Calculations at the PBEsol level in Quantum ESPRESSO were used to locate the strain along [0001] under uniaxial stress at which InAlN2 (P3m1) attains a band gap of 0.962 eV, to within 0.020 eV. Runs can be carried out only at -4.5, -3, -1.5 and 0 %, with no intermediate settings.

At −3 %, the initial run returns 1.119 eV. Being too high, this value called for a second run to establish the direction, and at −1.5 % we find 1.021 eV.

From a straight line through the last two points, the target should lie at roughly −0.6 %. The run at 0 %, the nearest setting available, yields 0.910 eV. Although the target of 0.962 eV falls between the results for −1.5 % and 0 %, which are neighbours among the available settings, neither lies within the tolerance. We therefore report 0 % as the closest setting, with 0.910 eV. A straight line through the two results crosses the target at about −0.7 %.

Each of the runs mentioned above appears in the table below, which preserves the order of execution.

| strain (%) | band gap (eV) |
|---|---|
| −3 | 1.119 |
| −1.5 | 1.021 |
| 0 | 0.910 |